### Among crystals of two elements, a crystal with the wanted minimum direct gap

We search 13 crystals of two elements for a minimum direct gap of 2.91 eV, within 0.20 eV, and calculate the minimum direct gap for one candidate at a time with HSEsol in VASP 6.6.1. For the geometry, we rely on a prior relaxation with PBE. The following table gives the mean atomic mass for each candidate, which is known before the search.

```
candidate	structure	mean atomic mass (u)
Al4C3	R-3m	20.57
PbSe	rock salt	143.09
CrSi2	P6_422	36.06
Hf8O13	R-3	77.90
GeO2	R32	34.88
HfO2	Pbca	70.16
Si3Sn	P-4m2	50.74
Al2O3	C2/m	20.39
TiO2	rutile	26.62
RbCl	rock salt	60.46
HgF2	fluorite	79.53
CuCl	zinc blende	49.50
GeTe	R3m	100.11
```

Earlier results show a trend for crystals of two elements. When their mean atomic mass is higher, their minimum direct gap is mostly smaller, so I let this guide the choice. The first candidate is GeTe, and its minimum direct gap is 1.06 eV. The value falls short of the target. We therefore try HfO2, which has a lower mean atomic mass of 70.16 u, and obtain 5.83 eV. From a linear estimate based on the last two results, we expect the target near a mean atomic mass of 88.49 u. The nearest remaining candidate is HgF2, at 79.53 u, which yields 2.73 eV. That is close enough to 2.91 eV, and the search ends with this crystal.